Goal: find one of 17 crystals that contain magnesium with a minimum direct gap of 2.83 eV, within 0.09 eV. Candidates are calculated one by one with PBE+D3(BJ) in SIESTA.

Earlier calculations provide the volume per atom for all candidates, as listed here.

<table>
<tr><th>candidate</th><th>volume per atom (Å³)</th></tr>
<tr><td>MgSiN2 (R3m)</td><td>10.9</td></tr>
<tr><td>MgZnO2 (P3m1)</td><td>12.1</td></tr>
<tr><td>Mg3Ag2S4 (P-43m)</td><td>22.3</td></tr>
<tr><td>MgZnO2 (P4/mmm)</td><td>9.7</td></tr>
<tr><td>Mg3Zn2S5 (Immm)</td><td>16.8</td></tr>
<tr><td>MgZn3Te2S2 (P3m1)</td><td>25.1</td></tr>
<tr><td>Mg2SbCl (R3m)</td><td>24.9</td></tr>
<tr><td>MgZn2HgSe4 (Pmm2)</td><td>24.9</td></tr>
<tr><td>MgGeN2 (R-3m)</td><td>9.7</td></tr>
<tr><td>Mg2AsCl (P3m1)</td><td>22.8</td></tr>
<tr><td>Mg3Zn2O5 (Immm)</td><td>9.6</td></tr>
<tr><td>Mg7ZnO8 (P2/m)</td><td>9.5</td></tr>
<tr><td>MgZn3O4 (P-43m)</td><td>12.0</td></tr>
<tr><td>MgZn2SnO4 (C2/m)</td><td>11.8</td></tr>
<tr><td>Mg7Se6S (Imm2)</td><td>25.9</td></tr>
<tr><td>MgZn2CdTe4 (Pmm2)</td><td>31.5</td></tr>
<tr><td>MgZnO2 (R-3m)</td><td>9.7</td></tr>
</table>

The choice follows a trend seen in earlier results for crystals that contain magnesium. When the volume per atom is larger, the minimum direct gap is mostly smaller.

The first candidate is Mg2SbCl. Its minimum direct gap comes out as 0.69 eV.

This is too low. So a crystal with a smaller volume per atom is next: Mg7ZnO8, with 9.5 Å³. It gives 3.77 eV.

A straight line through the last two results puts the target at a volume per atom of about 14.2 Å³. Among those left, MgZnO2 (P3m1) comes nearest (12.1 Å³). It gives 1.89 eV.

A straight line through the last two results points to a volume per atom of about 10.8 Å³. So MgSiN2, with 10.9 Å³, is next. This gives 1.48 eV.

Against the rule of thumb, MgSiN2 moved away from the target. Other factors than volume per atom matter too. We go on. Since the value is too low, I chose Mg3Zn2O5, with a volume per atom of 9.6 Å³, which is smaller. The result is 3.04 eV.

The result is above the target. Next is MgZnO2 (P4/mmm), whose volume per atom is larger, at 9.7 Å³. It gives 2.82 eV.

This crystal meets the target of 2.83 eV. The search ends here.